**A crystal of the required electron affinity among sheets that contain tellurium**

Out of 10 sheets that contain tellurium, the aim was to find one with an electron affinity of 4.11 eV, allowing 0.03 eV. Candidates were calculated one after another with r2SCAN+D3(BJ)-ATM in the unnamed plane-wave code. Each candidate's mean nearest-neighbour distance had been calculated earlier. The values were as follows.

| candidate | form | mean nearest-neighbour distance (Å) |
|---|---|---|
| GaTeCl | single layer | 2.33 |
| HfTeS | single layer | 2.66 |
| ScSbTe3 | 3 layers | 2.92 |
| GeSbTe3 | 2 layers | 2.65 |
| HfTeSe | single layer | 2.74 |
| Y2Te2Se | parallel, Te over Te | 2.97 |
| MoTeSe | 3 layers | 2.59 |
| GeBiTe3 | single layer | 2.67 |
| ZrTeSe | single layer | 2.76 |
| CdMoTeO6 | 2 layers | 1.86 |

The choice was guided by earlier results for sheets that contain tellurium: among them, a larger mean nearest-neighbour distance mostly came with a larger electron affinity.

A first run was made for HfTeS, giving 4.59 eV. Since the last result was too high, a candidate with a smaller mean nearest-neighbour distance was taken. For GaTeCl (2.33 Å), 4.11 eV was obtained. The result was within the tolerance of the target, which identified this crystal as the one sought.